We wish to determine the strain along [001] under uniaxial stress that brings the uniaxial stress of MgGeO3 (Pnma) to 7.4 GPa, to within 0.8 GPa. The calculations are made in CP2K 2026.2 with PBE+D3. In the present case, a calculation can be run at -3, -1.5, +1.5 and +3 % only.

A first calculation is made at -1.5 %. The result is -4.0 GPa. The value so far is too low. We know that more stretching needs more tensile stress, so the next setting to try is +1.5 %. It gives 3.9 GPa. The last two runs define a straight line, which crosses the target at approximately +2.8 %. At the nearest available setting, +3 %, we obtain 7.6 GPa. The value agrees with the target of 7.4 GPa within the tolerance, which concludes the search after three runs.